Which biaxial strain in the (100) plane gives LiNiO2 (C2/m) a density of 4.792 g/cm³, to within 0.010 g/cm³? PBEsol runs in VASP settle this. Only the settings 0, +1.5, +3 and +4.5 % are available for runs.

The search starts at 0 %, which gives 4.900 g/cm³. So far the value is too high, and stretching a crystal usually lowers its density. Hence the next run uses +3 %. Result: 4.758 g/cm³.

With the target between the results at 0 % and +3 %, the next setting is +1.5 %, giving 4.827 g/cm³. The target 4.792 g/cm³ lies between the results of the neighbouring settings +1.5 % and +3 %, yet both miss the tolerance. Closest: +3 %, giving 4.758 g/cm³. Linear interpolation puts the target at about +2.3 %.